The question here is which of 12 crystals of space group Pm has a formation energy of -1.349 eV/atom, within 0.050 eV/atom. We calculate the formation energy for one candidate at a time with PBEsol in Quantum ESPRESSO.

For each candidate the mean atomic mass is already available:

| candidate | mean atomic mass (u) |
|---|---|
| NbMo3Si3Ge | 67.2 |
| Zr2TiPdSi4 | 56.1 |
| TiNb5Cr2C4 | 55.4 |
| Ag3AuHg4Te4I4 | 146.3 |
| AlGaIn6As8 | 86.6 |
| GaIn3SbP3 | 78.6 |
| Ca12AsP3N4 | 35.2 |
| AlGa7Sb2As6 | 75.5 |
| GaIn2BAs4 | 76.2 |
| CoNi2PdPt | 95.6 |
| Al5GaN6 | 24.1 |
| Co3PdSi3Ge | 55.0 |

Among crystals of space group Pm, a higher mean atomic mass has mostly gone together with a higher formation energy in earlier results, which helps guide the choice here.

The first candidate, TiNb5Cr2C4, gives -0.450 eV/atom.

The result is above the target, so we move to a lower mean atomic mass and try Al5GaN6, at 24.1 u. It gives -1.329 eV/atom.

The result falls inside the tolerance, so this crystal is the one we were after.